Which of 8 crystals of space group P3m1 that contain nitrogen has a volume per atom of 13.7 Å³, within 0.4 Å³? Candidates are calculated one at a time with PW91 in SIESTA 5.4.2. The table gives the known mean atomic mass for every candidate.

<table>
<tr><th>candidate</th><th>mean atomic mass (u)</th></tr>
<tr><td>HfTiCN</td><td>63.1</td></tr>
<tr><td>Ni2BrN</td><td>52.8</td></tr>
<tr><td>AlBN2</td><td>16.5</td></tr>
<tr><td>AlBPN</td><td>20.7</td></tr>
<tr><td>HfNbN</td><td>95.1</td></tr>
<tr><td>In2PN</td><td>68.7</td></tr>
<tr><td>Ga2InN3</td><td>49.4</td></tr>
<tr><td>CdSiSbN</td><td>69.1</td></tr>
</table>

Earlier results for crystals of space group P3m1 that contain nitrogen show that those with a higher mean atomic mass mostly have a larger volume per atom. This guides the choice among the candidates.

The search starts with Ni2BrN, which gives 14.6 Å³. The value lies above the target. The next choice is Ga2InN3, with a lower mean atomic mass of 49.4 u. It gives 13.4 Å³. The crystal therefore meets the target. No further candidates were examined.